This search looks for the biaxial strain in the (001) plane giving Pb2SO5 (C2/m) a minimum direct gap of 3.303 eV, with a tolerance of 0.005 eV. Each run is a PW91 calculation in VASP. Runs can only be done at -1, 0, +1 and +2 %. Nothing in between is available.

First run at +1 %: 3.232 eV.

Too low so far. A second run at -1 % is needed to see which way to move. Result: 3.305 eV. Inside the tolerance, so no further runs are needed. Two runs in all.